The task is to find the share of In replaced by Al that brings the density of SrInSn (P6_3/mmc) to 4.7 g/cm³, within 0.1 g/cm³, with PBEsol calculations in VASP 6.6.1. Calculations are available only at 0, 25, 50, 75 and 100 %.

The first run, at 50 %, gives 5.3 g/cm³. Since the value is too high and one run leaves the direction open, the next run is at 25 %, giving 5.6 g/cm³.

By a linear estimate from the last two runs, the target lies at about 100 %. The nearest setting, 100 %, yields 4.7 g/cm³. The search thus ends after three runs, the target of 4.7 g/cm³ being met within the tolerance.